# Finding the pressure that gives ReSeS (P6_3mc) a target change in volume per atom

Calculations with PBE+D3(BJ) in GPAW 26.7.0 are used to find the pressure at which ReSeS (P6_3mc) has a change in volume per atom of -6.07 %, within 0.20 %. Calculations can be performed at 1, 2, 3 and 4 GPa only.

The search starts at 2 GPa, where the result is -3.31 %. With one result too high and no direction known, the next run goes to 1 GPa. It gives -1.75 %. The last two runs define a straight line that meets the target at about 3.8 GPa. The nearest possible setting, 4 GPa, yields -5.97 %. This is within the tolerance of the target, and the search ends after three runs.